## Among crystals of three elements, a crystal with the right density

This search aims to find which of 13 crystals of three elements reaches a density of 7.49 g/cm³, to within 0.30 g/cm³. The calculations use rSCAN in GPAW, one crystal after another.

The mean atomic mass of all candidates is already available and is shown below.

```json
[
  {"candidate": "ZrNiGe2 (Pmn2_1)", "mean atomic mass (u)": 73.8},
  {"candidate": "BaZrO3 (cubic perovskite)", "mean atomic mass (u)": 55.3},
  {"candidate": "AlIn2N3 (I-4m2)", "mean atomic mass (u)": 49.8},
  {"candidate": "AlInAs2 (P3m1)", "mean atomic mass (u)": 72.9},
  {"candidate": "HfNiGe (half-Heusler)", "mean atomic mass (u)": 103.3},
  {"candidate": "NbAlRu2 (Heusler)", "mean atomic mass (u)": 80.5},
  {"candidate": "LiGaS2 (I-42d)", "mean atomic mass (u)": 35.2},
  {"candidate": "KMgF3 (cubic perovskite)", "mean atomic mass (u)": 24.1},
  {"candidate": "Ga4As3P (Amm2)", "mean atomic mass (u)": 66.8},
  {"candidate": "Na3SbS4 (I-43m)", "mean atomic mass (u)": 39.9},
  {"candidate": "HfRhSb (half-Heusler)", "mean atomic mass (u)": 134.4},
  {"candidate": "Cu6SeO5 (Cm)", "mean atomic mass (u)": 45.0},
  {"candidate": "TaVGe4 (Pmc2_1)", "mean atomic mass (u)": 87.1}
]
```

Among crystals of three elements, the mean atomic mass and the density tend to rise together in earlier results, so a higher mean atomic mass points to a higher density. This helps decide where to look.

For TaVGe4, the first crystal tried, the result is 9.04 g/cm³. Since the value is above the target, the search moves to a crystal with a lower mean atomic mass, namely AlInAs2 (72.9 u), which gives 4.75 g/cm³. Following a straight line through the last two points leads to a mean atomic mass of about 82.0 u. The best match left is NbAlRu2, with 80.5 u, and the calculation returns 9.19 g/cm³. Drawing a straight line through the two latest results suggests a mean atomic mass of roughly 77.6 u. The nearest remaining candidate is ZrNiGe2, at 73.8 u, which yields 7.55 g/cm³. This is within the tolerance of the target value, so this crystal is the answer.